Calculations with r2SCAN in VASP are used to find the share of I replaced by Cl that brings the effective electron mass of Cs2TeI6 (Fm-3m) to 0.66 mₑ, within 0.02 mₑ. Calculations are available only at the following settings: 0, 33.3, 50, 83.3 and 100 %.

The run at 83.3 % comes first and gives 0.60 mₑ. The result lies below the target, and one run cannot show which way to move. The run at 33.3 % gives 0.41 mₑ. By a linear estimate, the target lies at about 99 %. The next run uses the nearest available setting, 100 %, and gives 0.66 mₑ. The result meets the target of 0.66 mₑ within the tolerance, so no further run is needed. The search took three runs.